### Finding a crystal with a wanted bulk modulus among crystals of two elements

A bulk modulus of 34.16 GPa, within 6.00 GPa, is wanted from one of 12 crystals of two elements. Calculations with PBEsol in VASP 6.6.1 test the candidates one after another.

The table below shows the mean nearest-neighbour distance of each candidate, as found in earlier calculations.

| candidate | mean nearest-neighbour distance (Å) |
|---|---|
| Zn3Ni (Cu3Au type) | 2.603 |
| Cs2S (P6_3/mmc) | 3.483 |
| Al2Te3 (R-3c) | 2.752 |
| Cu3Pt (Cu3Au type) | 2.594 |
| Te5Se3 (Pm-3m) | 3.022 |
| In2Ni (I4/mcm) | 2.703 |
| ScNi2 (cubic Laves) | 2.547 |
| SrSi2 (P4_332) | 2.662 |
| Li2Zn (P6/mmm) | 2.567 |
| NaMg5 (P-62m) | 3.199 |
| TiB (rock salt) | 2.245 |
| PdTe (NiAs type) | 2.781 |

In crystals of two elements, a larger mean nearest-neighbour distance tends to come with a lower bulk modulus. Earlier results show this, and it steers the next pick.

We start with ScNi2, which gives 157.95 GPa.

The value is too high. Next comes NaMg5, whose mean nearest-neighbour distance is larger, at 3.199 Å. It gives 30.10 GPa.

So NaMg5 is the answer, with 30.10 GPa. In total, two runs were needed.